The aim is to find the share of P replaced by As at which the lattice parameter c of GaInP2 (Pmc2_1) reaches 6.935 Å, to within 0.010 Å. Calculations with PBE in VASP are used for this. Calculations are restricted to 0, 25, 50, 75 and 100 %, with no values in between.

The search starts at 25 %, which gives 6.707 Å. As the value is too low and the direction is not yet known, the next run is at 75 %. It yields 6.852 Å. Moving on in the same direction to 100 % gives 6.932 Å. That is close enough to 6.935 Å, and the search finishes here.